The target is a density of 5.925 g/cm³ for SiGe3Pb2 (P3m1), with a tolerance of 0.010 g/cm³. The setting varied is the biaxial strain in the (0001) plane. Each run uses PBE in SIESTA. Calculations are available only at 0, +1, +2 and +3 %.

The search starts at 0 %. The result is 6.087 g/cm³. A result that is too high calls for a change of setting. The change is chosen because stretching a crystal usually lowers its density. +2 % is taken next. It yields 5.926 g/cm³. This value is close enough to the target. The search is complete.